The search covers 9 lithium-doped crystals that contain nitrogen, of which one with a change in volume per atom of 1.1 %, to within 0.1 %, is required. Each candidate is calculated individually with r2SCAN in the unnamed plane-wave code.

The candidates, together with their distances to the site's neighbours from earlier calculations, are listed below.

```
candidate  crystal structure                      defect  mean distance to neighbours (Å)
AlN              zinc blende  Li-doped, cell of 54 atoms                             2.05
Si3N4                 P6_3/m  Li-doped, cell of 42 atoms                             1.89
InN                 wurtzite  Li-doped, cell of 36 atoms                             2.17
Zn3N2                   Ia-3  Li-doped, cell of 40 atoms                             2.13
Ge3N4                 P6_3/m  Li-doped, cell of 42 atoms                             1.91
NbN                  WC type  Li-doped, cell of 36 atoms                             2.29
ZnSiN2                 I-42d  Li-doped, cell of 32 atoms                             2.07
GaN              zinc blende  Li-doped, cell of 32 atoms                             2.06
TiN                rock salt  Li-doped, cell of 32 atoms                             2.13
```

In earlier results for lithium-doped crystals that contain nitrogen, the distance to the site's neighbours and the change in volume per atom mostly move in opposite directions, those with a larger distance to the site's neighbours having a smaller change in volume per atom. This serves as a guide to the choice.

The search begins with Li-doped Si3N4, whose change in volume per atom is calculated to be 1.6 %.

Since the value exceeds the target, the next candidate should have a larger distance to the site's neighbours. The choice falls on Li-doped Ge3N4 (1.91 Å), which gives 1.0 %.

The result matches the target of 1.1 %, so this crystal is the one sought.